The search covers 11 crystals that contain phosphorus and stops at one whose shear modulus is 79.3 GPa, within 3.0 GPa. Calculations use PET-MAD-S 1.6 in UPET, one candidate per run. The following table lists the volume per atom for each candidate, taken from earlier calculations.

```
candidate	volume per atom (Å³)
ZnBeGeSnP4 (Aem2)	20.081
B5SbP4 (Imm2)	12.762
Zr2AlP (Pmn2_1)	17.948
AlIn2As2P (Imm2)	25.558
Ga5Sb3P2 (R3m)	25.339
RbSrInP2 (P-4m2)	37.376
In4SbAsP2 (Pmm2)	28.491
Al7GaP8 (Pm)	20.563
Ta2AsP (P-6m2)	16.518
Nb5MoP3C3 (P3m1)	13.430
Al4PN3 (P3m1)	12.399
```

The choice of candidate follows a trend from earlier results for crystals that contain phosphorus: where the volume per atom is larger, the shear modulus is mostly lower. For Ta2AsP, the first candidate, the result is 105.1 GPa. With the value too high, Al7GaP8 follows, with a larger volume per atom of 20.563 Å³. It yields 48.2 GPa. The last two results define a straight line that meets the target at a volume per atom of about 18.352 Å³. The nearest remaining candidate, Zr2AlP at 17.948 Å³, yields 81.4 GPa. This crystal meets the target of 79.3 GPa, found after three runs.